Target: a lattice parameter a of 4.4549 Å for HfSiO4 (P-42_1m), within 0.0030 Å, set by pressure. Runs use PET-MAD-S 1.6 in UPET. The accessible settings are limited to 0, 2.5, 5 and 10 GPa.

A first run at 0 GPa yields 4.4905 Å.

Because pressure usually shortens the lattice parameters, a value that is too high calls for a move to 2.5 GPa. That setting gives 4.4721 Å.

By a straight line through the last two results, the target lies at about 4.8 GPa. Run at the nearest setting, 5 GPa: 4.4548 Å.

The result is within the tolerance, so the search stops here, after three runs.